**A hunt through crystals that contain tantalum for a target mean nearest-neighbour distance**

Out of 10 crystals that contain tantalum, which one comes to a mean nearest-neighbour distance of 2.0447 Å, within 0.0200 Å? We check the candidates one after another with PBEsol in the unnamed plane-wave code.

Each candidate's mean atomic mass is known in advance, as the table shows:

| candidate | structure | mean atomic mass (u) |
|---|---|---|
| TaP | P6_3/mmc | 105.96 |
| Ca2TaAlO6 | Fm-3m | 38.41 |
| ZrTaC2 | P-4m2 | 74.05 |
| TaWMoP3 | P-6 | 92.28 |
| Ta3Mo3C4N2 | P2 | 75.56 |
| Ta2NbWMo2 | Cmm2 | 138.42 |
| YTaO4 | Imm2 | 55.64 |
| TaNbRuC | P-6m2 | 96.73 |
| Zr3Ta2CN4 | I4/mmm | 70.36 |
| Ta2NbCo2Cu | I4/mmm | 106.04 |

Among crystals that contain tantalum, a higher mean atomic mass has mostly gone together with a larger mean nearest-neighbour distance in earlier results. That helps decide which candidate to try.

We start with Ta2NbCo2Cu, which comes out at 2.6462 Å.

That is too high, so the next pick has a lower mean atomic mass: Ca2TaAlO6, at 38.41 u. It gives 2.0478 Å.

With this result, the search is over: this is the crystal we wanted, found after two runs.